Finding the share of I replaced by Te that gives ZrPI (sheet) a chosen maximum gap near the Fermi level

The aim is to find the share of I replaced by Te that gives ZrPI (sheet) a maximum gap near the Fermi level of 1.70 eV, to within 0.03 eV. Runs with r2SCAN+rVV10 in the unnamed code settle the question. Runs are available only at the following settings: 0, 6.25, 11.11 and 25 %.

The first run, at 0 %, gives 2.01 eV. A first run at the edge of the range gave too high a value. There is nothing further out to try, so the search moves inward to 6.25 %, which yields 1.79 eV.

The direction was right, but the step was too small. At 11.11 %, further along, the result is 1.68 eV. This result is close enough to the target of 1.70 eV, and the search stops after three runs. By interpolation between the runs, 1.70 eV exactly corresponds to about 10.23 %.

For reference, here are all the runs described above, in the order they were carried out.

```
share replaced (%)  max. gap near the Fermi level (eV)
0                                                 2.01
6.25                                              1.79
11.11                                             1.68
```